Candidates: 14 crystals that contain indium. Target mean nearest-neighbour distance 2.84 Å ± 0.03 Å. One calculation per candidate, PET-OMat-S, UPET 0.3.1.

Known mean atomic mass for all candidates:

| candidate | mean atomic mass (u) |
|---|---|
| GaIn2As3 (P6_3mc) | 87.4 |
| AlGa2InSb4 (Pmm2) | 96.0 |
| In4SbAsP2 (P-42m) | 89.7 |
| InSn5 (F222) | 118.1 |
| TaInCoRu (P4mm) | 113.9 |
| GaIn2Sb2P (Imm2) | 95.6 |
| In2SnSe4 (I-4m2) | 94.9 |
| AlIn3Bi2Sb2 (Cm) | 129.1 |
| DyIn5Rh (P4/mmm) | 119.9 |
| ZrInFeAu (P4mm) | 114.7 |
| La2Sc2InN5 (C2/m) | 55.3 |
| AlIn2B2P5 (R3m) | 43.3 |
| Li4InGe (P-6m2) | 35.9 |
| InBP2 (R3m) | 46.9 |

For crystals that contain indium, earlier results give a trend: where the mean atomic mass is higher, the mean nearest-neighbour distance is mostly larger. The choice of candidates follows this. First candidate: InSn5. Mean nearest-neighbour distance: 3.06 Å. Above target. The next candidate, In4SbAsP2, has a lower mean atomic mass of 89.7 u and returns 2.65 Å. Estimate by straight line: mean atomic mass ≈ 102.9 u. Next AlGa2InSb4 (96.0 u): 2.72 Å. Linear estimate puts the mean atomic mass at about 106.8 u, so TaInCoRu (113.9 u) is next. It gives 2.68 Å. Away from the target with TaInCoRu, contrary to what mean atomic mass suggested. Continuing the search. To bring the result up, ZrInFeAu is calculated next, with a higher mean atomic mass of 114.7 u. It gives 2.84 Å. This crystal fits. No further candidates checked.